## A target formation energy among crystals that contain cadmium

This section searches 8 crystals that contain cadmium for a formation energy of -1.244 eV/atom, with a tolerance of 0.040 eV/atom. Each candidate is calculated in turn with SevenNet-l3i5 using SevenNet.

The following table reports the volume per atom of each candidate from earlier calculations.

```
candidate           volume per atom (Å³)
Zn4CdSnO6 (Cm)                     14.07
CdSnSb2 (R3m)                      36.35
MgCdS2 (P4/mmm)                    19.63
MgCd2Se3 (P3m1)                    28.98
BaNa4SrCd2Sb4 (Pm)                 30.96
MgCd4O5 (P6_3mc)                   16.16
BeCdTeSe (Amm2)                    23.32
YCd4AsO4 (P4/mmm)                  17.30
```

For crystals that contain cadmium, earlier results indicate that the volume per atom and the formation energy mostly rise together: a larger volume per atom tends to accompany a higher formation energy. The choice of candidates follows this.

The calculation for MgCd2Se3, taken first, yields -0.826 eV/atom. Too high a value calls for a smaller volume per atom, so BeCdTeSe (23.32 Å³) follows. It gives -0.234 eV/atom. The calculation for BeCdTeSe did not bring the result closer to the target, which shows that factors other than the volume per atom play a part. The search goes on. To bring the value down, the next candidate is Zn4CdSnO6, with a smaller volume per atom of 14.07 Å³. Its result is -1.241 eV/atom. This is the crystal that was looked for, and the search ends.